## The pressure at which SiGe2C (P3m1) reaches a target volume per atom

We want to find the pressure at which the volume per atom of SiGe2C (P3m1) reaches 16.17 Å³, within 0.10 Å³. We answer this with calculations using LAK in VASP. The runs are limited to 0, 4, 8, 12 and 16 GPa.

We begin with a run at 0 GPa. It gives 18.73 Å³. The value so far is too high. We know that pressure lowers the volume per atom. So the next run used 8 GPa. It gave 17.24 Å³. A linear estimate from the last two runs gives about 13.7 GPa. The closest setting we have is 12 GPa. The run there gives 16.67 Å³. We draw a straight line through the last two results. It meets the target at about 15.5 GPa. So we run at 16 GPa, the closest available setting, and get 16.16 Å³. This is within the tolerance of the target, so the search ends.